Searching crystals that contain tellurium for a target density

Among 9 crystals that contain tellurium, we seek one with a density of 9.95 g/cm³ within 0.20 g/cm³. The calculations use PET-OMAD-S as implemented in UPET, one candidate at a time.

The mean atomic mass is already known for every candidate, as listed below.

| candidate | structure | mean atomic mass (u) |
|---|---|---|
| CdPtTeSe | P4/mmm | 128.52 |
| Ga2TeSe2 | I4_1md | 85.00 |
| Ba4TeSe3 | Pm-3m | 114.23 |
| CdSnTeSe | P3m1 | 109.42 |
| Hg5Te3S2 | I4/mmm | 144.99 |
| InTlTe2 | I4/mcm | 143.60 |
| SnPbTeSe | P2/m | 133.12 |
| Mg2TeSe | P-6m2 | 63.80 |
| Sn2TeS3 | R-3m | 76.87 |

The choice of candidates follows a trend in earlier results for crystals that contain tellurium. There, a higher mean atomic mass mostly comes with a higher density.

The first candidate is Mg2TeSe. Its density comes out as 4.60 g/cm³.

The value lies below the target, so we move to a higher mean atomic mass. Hg5Te3S2 has 144.99 u and gives 9.77 g/cm³.

The search is complete after two runs, as this crystal meets the target within the tolerance.